This entry records a search over biaxial strain in the (100) plane for Zn5CdO6 (Cm). The target is a volume per atom of 11.900 Å³, within 0.020 Å³, and each run is an LDA calculation in VASP. The available runs cover -1.2, 0, +1.2 and +2.4 % and nothing in between.

Starting at +1.2 %, I obtain 12.212 Å³. At this point the value was too high, and it is known that stretching a crystal usually gives it more volume. Following that, I tried 0 %, which gave 12.064 Å³. A straight line through the last two runs reaches the target at about -1.3 %. The nearest setting available is -1.2 %, which gives 11.914 Å³. That is close enough, so no further runs were needed.